### Which of the crystals that contain calcium has the wanted maximum zone-centre phonon frequency without LO shift

Among 14 crystals that contain calcium, the aim is one with a maximum zone-centre phonon frequency without LO shift of 169.1 cm⁻¹, within 20.0 cm⁻¹. Candidates are calculated one after another with PET-OMAD-S in UPET.

Earlier calculations already give the volume per atom of every candidate. They are listed below.

\begin{tabular}{lr}
\hline
candidate & volume per atom (Å³) \\
\hline
CaSe (rock salt) & 25.25 \\
CaPdTe (I4\_1md) & 24.54 \\
CaMoS4 (I4\_1/a) & 22.86 \\
CaNi2Si2 (I4/mmm) & 14.89 \\
CsCaIBr2 (P4/mmm) & 38.82 \\
CaTa2O6 (P-31m) & 13.17 \\
Ca2Pb (antifluorite) & 35.54 \\
CaLi3GaTe4 (P-43m) & 29.16 \\
CaHg (CsCl type) & 25.71 \\
Ca2ZnP2 (I4/mmm) & 25.04 \\
CaSnPN (R3m) & 17.11 \\
CaLiY6 (P-6m2) & 30.63 \\
CaMoPb2O6 (Fm-3m) & 14.04 \\
CaNi2As2 (I4/mmm) & 16.07 \\
\hline
\end{tabular}

Earlier results for crystals that contain calcium show that those with a larger volume per atom mostly have a lower maximum zone-centre phonon frequency without LO shift. I used this to choose the candidates. The search begins with CaSnPN, whose maximum zone-centre phonon frequency without LO shift is 390.3 cm⁻¹. The value is too high, so a larger volume per atom is needed. CaHg, at 25.71 Å³, gives 129.9 cm⁻¹. A straight line through the last two results puts the target at a volume per atom of about 24.42 Å³. Of those left, CaPdTe comes nearest (24.54 Å³), and it gives 221.2 cm⁻¹. The result is above the target, so I took CaSe, with a larger volume per atom of 25.25 Å³. It gives 179.2 cm⁻¹. That meets the target of 169.1 cm⁻¹, and the search stops after four runs.